### A target ionisation energy among films that contain aluminium

Which of 9 films that contain aluminium has an ionisation energy of 6.133 eV, within 0.070 eV? Candidates are calculated one at a time, using PBE in VASP. The band gap of every candidate is known from earlier calculations. It is listed below.

```json
[
  {"candidate": "AlBPN(11-20)", "crystal structure": "P3m1", "film": "7.9 Å", "band gap (eV)": 1.699},
  {"candidate": "AlGa4P5(100)", "crystal structure": "–", "film": "9 Å, Ga at the surface", "band gap (eV)": 1.212},
  {"candidate": "Sc3AlN4(010)", "crystal structure": "C2/m", "film": "7.8 Å", "band gap (eV)": 0.649},
  {"candidate": "Al5P3N2(11-20)", "crystal structure": "R3m", "film": "3.6 Å", "band gap (eV)": 2.029},
  {"candidate": "AlGa4As5(100)", "crystal structure": "I-4", "film": "18.2 Å", "band gap (eV)": 0.815},
  {"candidate": "AlGa2As2P(11-20)", "crystal structure": "P3m1", "film": "8.0 Å", "band gap (eV)": 1.174},
  {"candidate": "Al5AsP4(100)", "crystal structure": "I-4", "film": "4.4 Å", "band gap (eV)": 0.829},
  {"candidate": "RbAlF4(100)", "crystal structure": "P4/mbm", "film": "7.8 Å", "band gap (eV)": 5.850},
  {"candidate": "InAlN2(11-20)", "crystal structure": "P3m1", "film": "5.0 Å", "band gap (eV)": 0.653}
]
```

Among films that contain aluminium, a larger band gap mostly goes with a higher ionisation energy. Earlier results show this. The choice of candidate follows it.

AlBPN(11-20) is calculated first. It gives 5.202 eV.

The result falls short of the target. So the search moves to a larger band gap, picking Al5P3N2(11-20) (2.029 eV). The result is 5.591 eV.

Too low. RbAlF4(100), with a larger band gap of 5.850 eV, comes next. It yields 7.412 eV.

The search is complete, with three runs made in total. It did not find the wanted crystal. Its band gap should be between 2.029 eV and 5.850 eV, judging by the results and the search rule. The untried candidates all lie outside that range. Al5P3N2(11-20)'s result of 5.591 eV was the closest.